# Crystals that contain lead: matching a target maximum zone-centre phonon frequency without LO shift

Target: a maximum zone-centre phonon frequency without LO shift of 696 cm⁻¹, within 30 cm⁻¹. The candidates are 13 crystals that contain lead. Their maximum zone-centre phonon frequency without LO shift is calculated one by one with CHGNet 0.3.0 in the chgnet package.

For each candidate, the volume per atom is known from previous calculations. The table collects these values.

\begin{tabular}{lrr}
\hline
candidate & structure & volume per atom (Å³) \\
\hline
PbZrO3 & Amm2 & 15.307 \\
SnPb3S4 & Cmmm & 26.620 \\
LuTaPb2O6 & P4/mmm & 14.528 \\
Pb4Se3S & Pm-3m & 29.314 \\
TiRu2PbO6 & R3 & 12.090 \\
ZrFe2PbO6 & R3 & 12.614 \\
SnPbTe2 & Pmm2 & 34.618 \\
SrFePbBiO6 & F-43m & 13.986 \\
LuVPb2O6 & P4/mmm & 13.945 \\
Hf2SiPbO8 & P2 & 11.599 \\
CsPbI3 & cubic perovskite & 52.668 \\
CaNbFePbO6 & F-43m & 12.892 \\
Mg3WPb3Sb2O14 & P321 & 15.682 \\
\hline
\end{tabular}

Earlier results for crystals that contain lead show a trend. Those with a larger volume per atom mostly have a lower maximum zone-centre phonon frequency without LO shift. This guides the choice. The rule applies only to crystals that contain lead.

A first calculation for Hf2SiPbO8 gives 749 cm⁻¹. That is too high. The next candidate has a larger volume per atom. It is LuVPb2O6, with a volume per atom of 13.945 Å³. It gives 849 cm⁻¹. Against the rule of thumb, LuVPb2O6 moved the value away from the target. The volume per atom does not settle everything. The search carries on. Since the value lies above the target, Mg3WPb3Sb2O14 is chosen for its larger volume per atom of 15.682 Å³. Its result is 694 cm⁻¹. Mg3WPb3Sb2O14 gives 694 cm⁻¹. That meets the target of 696 cm⁻¹. The search took three runs.